# Data for Li2AlCuAs2 (R3m): density against pressure

For Li2AlCuAs2 (R3m), the pressure is to be found at which the density equals 4.38 g/cm³ to within 0.03 g/cm³. The question is answered by calculations with PBEsol, using GPAW. No settings other than 0, 2.5, 5 and 10 GPa were considered in the calculations.

First, a run at 0 GPa is performed, giving 4.20 g/cm³. The next run used 2.5 GPa, which gave 4.36 g/cm³. This setting was chosen on the side indicated by physics, since pressure raises the density and the preceding value was too low. This value lies within the tolerance, so the search was concluded after two runs.